### Using the strain along [0001] under uniaxial stress to reach a target volume per atom for ScHf3 (P6_3/mmc)

Here we want to know what strain along [0001] under uniaxial stress brings the volume per atom of ScHf3 (P6_3/mmc) to 22.73 Å³, within a tolerance of 0.02 Å³. Each step is a calculation with PBE using VASP 6.6.1. You cannot pick any value you like here. Runs are possible at -1.6, -0.8, 0, +0.8 and +1.6 %, and at no other settings.

Our first try is at 0 %, and it gives 22.64 Å³.

So far the value is too low. Since stretching a crystal usually gives it more volume, the next setting should lie on the side this points to, so we try +0.8 %. It gives 22.73 Å³. That is within the tolerance of the target, so the search is finished.